**Matching a target transverse speed of sound within crystals of three elements**

Question: which of 8 crystals of three elements reaches a transverse speed of sound of 3.9 km/s, within 0.1 km/s? I answer it one calculation at a time, with PET-OMat-S+D3(BJ) in UPET. I already have the mean atomic mass for each candidate. It is listed here:

| candidate | structure | mean atomic mass (u) |
|---|---|---|
| Zn4Te3Se | P3m1 | 90.4 |
| GaIn2N3 | I-4m2 | 56.9 |
| CsZnSb | P-6m2 | 106.7 |
| Sc5InN6 | P4/mmm | 35.3 |
| Ti3Si3N8 | R-3m | 24.3 |
| Si5CN8 | I-4 | 18.9 |
| Si3Ge4Pb | Amm2 | 72.7 |
| GeSnO4 | Cmmm | 42.6 |

Previous results for crystals of three elements link mean atomic mass and transverse speed of sound. Those with a higher mean atomic mass mostly have a lower transverse speed of sound, and I choose on that basis.

I begin with Si3Ge4Pb and get a transverse speed of sound of 2.6 km/s. That is below the target. Next is GaIn2N3, with a lower mean atomic mass of 56.9 u. Result: 3.1 km/s. A straight line through the last two results puts the target at a mean atomic mass of about 31.6 u. Of those left, Sc5InN6 comes nearest, at 35.3 u. It gives 5.3 km/s. The last two results, joined by a straight line, point to a mean atomic mass of about 49.0 u. I pick GeSnO4, at 42.6 u, and get 3.8 km/s. This crystal fits, which ends the search.